### Tuning the volume per atom of Al2AsP (Pm) by share of As replaced by Sb

I look for the share of As replaced by Sb that gives Al2AsP (Pm) a volume per atom of 23.63 Å³, within 0.10 Å³. Method: r2SCAN, run in VASP. Runs are possible at 0, 33.3, 66.7 and 100 % only.

The first run, at 100 %, gives 24.59 Å³.

Since the first run sat at an extreme setting and gave too high a value, only one direction is left to search. The next run used 33.3 %. It gave 22.61 Å³.

From a straight line through the last two runs: about 68 %. Next run at 66.7 %, the closest I can use. Result: 23.61 Å³.

This result is within the tolerance, so no further runs are needed.